The task is to find the strain along [100] under uniaxial stress at which ZrHf2TiSi4 (Pm) has a volume per atom of 16.46 Å³, within 0.02 Å³. Calculations with r2SCAN in VASP provide the answer. You can run the calculation only at -4.5, -3, -1.5 and 0 %.

At 0 %, the first calculation yields 16.59 Å³. The current value is too high. From physics we know that stretching a crystal usually gives it more volume, so -3 % is the sensible next choice. It yields 16.34 Å³.

The last two runs, joined by a straight line, suggest about -1.6 %. The closest available choice is -1.5 %, and it yields 16.46 Å³. That meets the target within the tolerance. The search ends here, after three runs.